We want to find the strain along [110] under uniaxial stress at which the uniaxial stress of AlAsSe2S2 (P-4) comes to 0.083 GPa, to within 0.020 GPa, using PBE+D3(BJ) calculations in VASP 6.6.1. The setup allows runs at -2, -1, +1 and +2 % only, and nothing in between.

At -1 %, the starting point, the result is -0.083 GPa. Our current value was too low. Physics helps here: more stretching needs more tensile stress. That fixes the side of the next setting, +2 %, and the run there gave 0.162 GPa.

Drawing a straight line through the last two results puts the target at roughly +1.0 %. The next run was therefore at +1 %, the nearest available setting, and gives 0.082 GPa. The value is within the tolerance, and we stopped the search at this point, after three runs in total.